Calculations with PBE in GPAW are used to determine the share of S replaced by Se at which the band gap of ZnS (zinc blende) equals 2.1 eV, within 0.1 eV. The crystal structures had been relaxed beforehand with LDA. Calculations are available only at the following settings: 0, 25, 50, 75 and 100 %.

The search starts at 50 %, with a result of 1.8 eV. The result falls short of the target. To establish the direction, a second run is made at 0 %. It gives 2.4 eV. A linear estimate based on the last two runs points to about 25 %, and the nearest available setting, 25 %, yields 2.1 eV. The result agrees with the target of 2.1 eV within the tolerance, so no further runs were made.